Finding the biaxial strain in the (001) plane that gives Nb2MoO8 (Cmm2) a chosen volume per atom

We want to find the biaxial strain in the (001) plane at which Nb2MoO8 (Cmm2) has a volume per atom of 14.293 Å³, give or take 0.030 Å³. To do so, we run calculations with PBEsol in VASP. Only the following settings can be computed: 0, +1, +2 and +3 %.

At 0 %, the starting point, the result is 13.861 Å³. The value so far is too low. Since stretching a crystal usually gives it more volume, the next setting to try is +2 %, on the side this points to. It gives 14.301 Å³. With this, the target of 14.293 Å³ is met within the tolerance, and no further runs are needed. Interpolated between the runs, the point of exactly 14.293 Å³ lies near +1.96 %.